Target: a lattice parameter c of 9.94 Å for NaS (P6_3/mmc), within 0.04 Å. The pressure is varied, and each run is calculated with PBE in VASP. Results can be obtained for 0, 2, 4 and 6 GPa, but not for intermediate or other settings.

Starting at 0 GPa, the result is 10.28 Å.

The current value is too high, and pressure usually shortens the lattice parameters. The search therefore moves to 4 GPa, which yields 9.75 Å.

A straight line through the last two runs reaches the target at about 2.6 GPa. The nearest available setting, 2 GPa, gives 9.97 Å.

This is within tolerance of the target, 9.94 Å, and the search ends after three runs.

The runs described above are collected below in the order performed.

| pressure (GPa) | c (Å) |
|---|---|
| 0 | 10.28 |
| 4 | 9.75 |
| 2 | 9.97 |